Among 15 crystals of space group C2/m that contain molybdenum, we look for a density of states near the Fermi level of 1.11 states/eV per atom, give or take 0.04 states/eV per atom. The candidates are calculated one after another using r2SCAN in the unnamed code. From earlier calculations we already know the mean nearest-neighbour distance of each candidate:

```
candidate   mean nearest-neighbour distance (Å)
NbMoSi4                                   2.631
Ti2V2WMo                                  2.673
WMo2                                      2.731
Hf2V2WMo                                  2.752
W7Mo                                      2.741
VMoSi4                                    2.560
Ru2Mo                                     2.627
WMo                                       2.734
TiMoSi4                                   2.614
TaV2MoC4                                  2.088
W2MoSi6                                   2.586
HfTiMo2Si4                                2.530
MoP2                                      2.391
NbCo4Mo                                   2.542
Zr2V2WMo                                  2.774
```

Among crystals of space group C2/m that contain molybdenum, a larger mean nearest-neighbour distance has mostly gone with a higher density of states near the Fermi level in earlier results, which helps us decide what to try. First up is W7Mo. Its density of states near the Fermi level is 0.43 states/eV per atom. With the result below the target, the next choice is Zr2V2WMo, which has a larger mean nearest-neighbour distance of 2.774 Å. Its result is 1.09 states/eV per atom. This is close enough, so the search ends with this crystal after two runs.